# Crystals that contain lithium screened for a prescribed density

From a set of 11 crystals that contain lithium, a crystal with a density of 4.02 g/cm³, allowing a deviation of 0.10 g/cm³, is to be found. Each candidate is calculated individually in SIESTA at the PBE+D3 level.

Before the search, the mean atomic mass of each candidate is already available, as shown in the following table.

```
candidate    structure  mean atomic mass (u)
LiInTe2          I-42d                    94
LiF          rock salt                    13
LiCl         rock salt                    21
LiAgCl2           R-3m                    46
Li3P          P6_3/mmc                    13
NaLi3I4          Pm-3m                    69
NaLiICl            R3m                    48
KNaLi2I2Cl2        R3m                    50
Cs2LiBiBr6       Fm-3m                    96
Li2Ag2TeSe        P4mm                    73
LiInO2        I4_1/amd                    38
```

For crystals that contain lithium, it is known from earlier results that a higher mean atomic mass is mostly accompanied by a higher density. This trend is used to select the next candidate.

A first calculation is made for LiInTe2, yielding 4.76 g/cm³. This result is above the target, so a crystal with a lower mean atomic mass is taken next: Li2Ag2TeSe, whose mean atomic mass is 73 u. It gives 6.05 g/cm³. The calculation of Li2Ag2TeSe does not follow the rule of thumb, as the result moved away from the target. Other factors besides the mean atomic mass are thus involved, and the search continues. A lower mean atomic mass is sought in the next candidate because the last result lies above the target. This leads to LiCl, with 21 u, which gives 2.11 g/cm³. A linear estimate from the last two results places the target near a mean atomic mass of 46 u. The closest remaining candidate is LiAgCl2, at 46 u, which yields 4.01 g/cm³. This is within the tolerance around the target of 4.02 g/cm³, so this crystal is the one sought. The search is ended after four runs.